### Adjusting the pressure until RbScTi2O6 (I-42m) has the required lattice parameter a

I looked for the pressure at which the lattice parameter a of RbScTi2O6 (I-42m) hits 5.3601 Å (tolerance 0.0060 Å), using PET-MAD-S 1.6 in UPET. Runs are only available at 0, 2.5, 5 and 10 GPa.

Starting at 0 GPa: 5.3717 Å. So far the result is too high. Because pressure usually shortens the lattice parameters, the setting moves to 5 GPa, which gives 5.3169 Å. 0 GPa and 5 GPa bracket the target, so 2.5 GPa is next. It gives 5.3435 Å. No setting reaches 5.3601 Å within the tolerance. 0 GPa and 2.5 GPa are neighbours and bracket it, but both miss. The closest is 0 GPa with 5.3717 Å, and a straight line between the two results crosses 5.3601 Å at about 1.0 GPa.